The aim is to find the strain along [111] under uniaxial stress at which AlCu3 (Fm-3m) attains a volume per atom of 12.166 Å³, to within 0.008 Å³. Calculations with PBEsol in GPAW provide the answer. Only the settings -0.5, 0, +0.5 and +1 % enter the calculations, so the answer must come from among them.

The first run, at 0 %, gives 12.114 Å³. The value so far is too low. Since stretching a crystal usually gives it more volume, the search moves to +0.5 %, which gives 12.151 Å³. The last step goes the right way but not far enough, so the next run moves further, to +1 %, and gives 12.189 Å³. Between the adjacent settings +0.5 % and +1 %, the result passes through 12.166 Å³, but neither setting comes within the tolerance. Of the two, +0.5 % lies closer, giving 12.151 Å³. Interpolating linearly, the target corresponds to roughly +0.70 %.